**Matching a required effective hole mass among crystals of space group I-4**

Among 13 crystals of space group I-4, one with an effective hole mass of 6.3 mₑ, within 0.1 mₑ, is sought. Calculations use GLLB-SC in GPAW, one candidate per run. Structural relaxation was done separately, with PBEsol, before these runs. Earlier calculations provide the following minimum direct gaps for the candidates.

| candidate | minimum direct gap (eV) |
|---|---|
| Al2HgTe4 | 2.054 |
| Cd5Te4Se | 1.399 |
| Si4SnC5 | 3.352 |
| HfGe5N8 | 2.721 |
| MgGa2GeN4 | 3.454 |
| Mg5Te4Se | 4.490 |
| Al2CdTe4 | 2.942 |
| CdGePbSe4 | 2.681 |
| HfTiS4 | 3.366 |
| CdGePbS4 | 3.671 |
| GeSnSe4 | 2.289 |
| LiH2N | 6.537 |
| SiPbS4 | 1.970 |

The choice is guided by earlier results for crystals of space group I-4: where the minimum direct gap is larger, the effective hole mass is mostly larger as well.

Starting with HfTiS4, the calculated effective hole mass is 2.1 mₑ.

To raise the value, LiH2N (minimum direct gap 6.537 eV, so larger) is tried: 6.3 mₑ.

That meets the target within the tolerance. This crystal is the one sought, and the search ends here.